Which of the crystals that contain oxygen reaches a target band gap

The question is which of 14 crystals that contain oxygen has a band gap of 4.297 eV, to within 0.200 eV. We answer it with G0W0@HSE06 calculations in VASP, one candidate at a time. Before these calculations, the crystal structures are relaxed with PBEsol.

Each candidate's mean atomic mass, known in advance, appears in the table below.

| candidate | structure | mean atomic mass (u) |
|---|---|---|
| MgZnAl2Ga2O8 | Imm2 | 29.4 |
| CrSbO3 | R3c | 44.4 |
| SiO2 | P4_12_12 | 20.0 |
| Li4SnO4 | Cmcm | 23.4 |
| Mg2GeO4 | spinel | 26.5 |
| ScTaO4 | Cmmm | 48.3 |
| SrMnSeO6 | P312 | 35.3 |
| MgAlGaO4 | Imma | 26.4 |
| Mg3ZnGe2O8 | R-3m | 29.4 |
| ZnAlGaO4 | Imma | 32.3 |
| Ti2N2O | Cmc2_1 | 27.9 |
| In2Ag2S3O | Pm | 69.7 |
| Ba3ZrTi2O9 | P-3m1 | 49.5 |
| InAgO2 | R-3m | 63.7 |

We rely on earlier results for crystals that contain oxygen, in which a higher mean atomic mass mostly accompanies a smaller band gap, to select among the candidates.

Starting with SiO2, we find a band gap of 9.268 eV. Being above the target, this points to a crystal with a higher mean atomic mass, and InAgO2, at 63.7 u, yields 2.126 eV. The last two results place the target at a mean atomic mass of about 50.4 u on a straight line. Nearest among the remaining crystals is Ba3ZrTi2O9 (49.5 u), which gave 4.029 eV. The straight line through the last two results meets the target at a mean atomic mass of about 47.5 u, so ScTaO4, with 48.3 u, comes next. It gives 4.565 eV. Search terminated without result. From the results so far and the search rule, the sought crystal should have a mean atomic mass between 48.3 u and 49.5 u. None of the untried candidates falls in this interval. Closest value obtained: 4.029 eV, for Ba3ZrTi2O9.